Calculations with PBEsol in GPAW are used to determine the strain along [001] under uniaxial stress at which TiAlIrRu (P4mm) reaches a density of 10.971 g/cm³, allowing a deviation of 0.010 g/cm³. Calculations are available only at -1.5, 0, +1.5 and +3 %, so the answer can be given only in terms of these settings.

The first run, at −1.5 %, gives 11.126 g/cm³.

The present value is too high. Given that stretching a crystal usually lowers its density, the appropriate step is towards 0 %, and the run at that setting returned 11.052 g/cm³.

A linear estimate from the two latest runs gives about +1.6 % for the target, and the nearest available setting, +1.5 %, produces 10.970 g/cm³.

The result is thus within the tolerance, which concludes the search after three runs.